Target: a mean nearest-neighbour distance of 2.0923 Å ± 0.0007 Å for CuPb2TeO6 (I4/m). Setting varied: biaxial strain in the (001) plane. Method: r2SCAN, run in the unnamed plane-wave code. Runs are possible only at the following settings: -1, 0, +1 and +2 %.

First run: 0 %, giving 2.0879 Å. +1 % is chosen next, because the value is too low and stretching a crystal usually moves its atoms apart. It gives 2.0910 Å.

Not far enough yet. At +2 %, further in the same direction, the result is 2.0945 Å. Result: no setting qualifies. The neighbours +1 % and +2 % bracket 2.0923 Å without reaching the tolerance. +1 % is nearer, with 2.0910 Å. On a straight line between them, 2.0923 Å is reached at about +1.4 %.